Using PET-MAD-S 1.6 in UPET 0.3.1, we searched for the biaxial strain in the (0001) plane giving a density of 4.240 g/cm³ for MgZnSe2 (R3m), to within 0.006 g/cm³. The available runs covered -0.75, 0, +0.75 and +1.5 % and no other settings.

We started at 0 %, which gave 4.198 g/cm³. So far the value had been too low. As stretching a crystal usually lowers its density, the search continued at −0.75 %, where the result was 4.240 g/cm³. This met the target of 4.240 g/cm³ within the tolerance after two runs in total.